For KNi2Se2 (I4/mmm), the density depends on the biaxial strain in the (001) plane. We look for the setting that gives 5.529 g/cm³, within 0.006 g/cm³, using PBEsol in SIESTA. The available settings are limited to -2, -1, 0, +1 and +2 %. Other settings cannot be computed.

Our first run is at 0 %. It yields 5.601 g/cm³.

Here the result is too high. Since stretching a crystal usually lowers its density, we can tell where to look rather than guess. The next run uses +2 %, and it yields 5.529 g/cm³.

This meets the target of 5.529 g/cm³ within the tolerance. The search took two runs.